# Finding the pressure that gives ZnPbS2 (P-6m2) a chosen minimum direct gap

The aim is to find the pressure at which the minimum direct gap of ZnPbS2 (P-6m2) reaches 0.86 eV, within 0.01 eV. Calculations with rev-vdW-DF2 in VASP answer this. Only the settings 0, 0.5, 1 and 1.5 GPa are accessible in the calculations.

The initial setting is 0 GPa. It gives 1.11 eV. The first run was made at an extreme setting. Its result was too high. This left only the settings on one side as candidates. The next choice was 0.5 GPa, which gave 1.04 eV.

Drawing a straight line through the last two points places the target near 1.79 GPa. At 1.5 GPa, the nearest setting, the result is 0.86 eV. This result lies within the tolerance, so the search ends here.